**Crystals of four elements screened for a wanted formation energy**

Among 14 crystals of four elements, we looked for a formation energy of −1.2872 eV/atom, within 0.1000 eV/atom. The formation energy was computed with r2SCAN in VASP 6.6.1 for one candidate at a time.

The candidates and their mean nearest-neighbour distance, taken from earlier calculations, are given below.

```
candidate           mean nearest-neighbour distance (Å)
Al2In5Sb2As5 (R3m)                               2.5929
CoNiRu2Si4 (Cmmm)                                2.4625
ZnAgPO4 (I-4)                                    1.7188
Hf2NbAlO8 (I-4)                                  1.8879
AlIn3P2O10 (P1)                                  1.6944
MgHg2PbTe4 (R3m)                                 2.8677
ZnIn4As4S (R3m)                                  2.5530
BaZnGeSb2 (P-6m2)                                2.8821
Ba4SnPbO8 (Cmmm)                                 2.2382
Ba2HfGeO6 (P4/mmm)                               2.1381
MgZnSeS (R3m)                                    2.4277
Cd4TeSeS2 (I-4)                                  2.6028
GaInAsN (Pm)                                     2.1864
La2ScAlO6 (R-3)                                  2.0307
```

For crystals of four elements, earlier results show that the formation energy is mostly higher where the mean nearest-neighbour distance is larger. The search made use of this. The first candidate is La2ScAlO6. Its formation energy is −3.7652 eV/atom. The value is too low. The next candidate, MgHg2PbTe4, has a larger mean nearest-neighbour distance of 2.8677 Å and gives −0.4088 eV/atom. A straight line through the last two results points to a mean nearest-neighbour distance near 2.6486 Å. The nearest candidate left is Cd4TeSeS2 (2.6028 Å), and it gives −0.7108 eV/atom. The linear estimate for the mean nearest-neighbour distance is 2.0972 Å. Among those left, Ba2HfGeO6 is closest, at 2.1381 Å. Its value is −3.0637 eV/atom. A linear estimate places the target near a mean nearest-neighbour distance of 2.4890 Å. The closest remaining candidate is CoNiRu2Si4, with 2.4625 Å, which gives −0.3542 eV/atom. A straight line through the last two results puts the target at a mean nearest-neighbour distance of about 2.3508 Å. Of the remaining candidates, MgZnSeS comes nearest (2.4277 Å). It gives −1.2401 eV/atom. This crystal meets the target of −1.2872 eV/atom, and the search ends.